# Which of the crystals of space group C2 has the wanted band gap?

The task is to find, among 12 crystals of space group C2, a crystal whose band gap is 2.249 eV, to within 0.090 eV. Each candidate is calculated in turn with HSE06 in VASP.

For each candidate, the mean nearest-neighbour distance is known from earlier calculations:

```
candidate    mean nearest-neighbour distance (Å)
ZnCuAgSnSe4                               2.4928
Si3Sn3N8                                  1.7940
Li2Ga2TeS3                                2.3665
Zn2Ge2SbP3                                2.3823
Al2Ag2TeSe3                               2.4941
AlGa3Ag4Te8                               2.6767
Cd2Si2Sb3As                               2.5310
AlGa3Ru2                                  2.5560
Li2Ga2TeO3                                1.9497
Cu2HgSnTe4                                2.6481
Li2Ga2TeSe3                               2.4759
Al2Ag2SO3                                 1.9869
```

The choice is guided by earlier results for crystals of space group C2. In these, a larger mean nearest-neighbour distance mostly comes with a smaller band gap. The search starts with AlGa3Ru2, which gives 0.595 eV. That is too low, so the next candidate should have a smaller mean nearest-neighbour distance: Li2Ga2TeO3, at 1.9497 Å. It gives 2.952 eV. Too high. Li2Ga2TeS3, with a larger mean nearest-neighbour distance of 2.3665 Å, comes next. It yields 3.531 eV. Here the result for Li2Ga2TeS3 went the wrong way, against what the rule of thumb suggests. The mean nearest-neighbour distance is therefore not all that counts. We continue with the search. With the value too high, Cd2Si2Sb3As is tried next for its larger mean nearest-neighbour distance of 2.5310 Å. Result: 0.950 eV. Joining the last two results with a straight line points to a mean nearest-neighbour distance near 2.4482 Å. The closest remaining candidate is Li2Ga2TeSe3, at 2.4759 Å, which yields 2.938 eV. A straight line through the last two results puts the target at a mean nearest-neighbour distance of about 2.4950 Å. Of the remaining candidates, Al2Ag2TeSe3 comes nearest, with 2.4941 Å, and gives 2.185 eV. With this result the search ends: this crystal is the one that was looked for.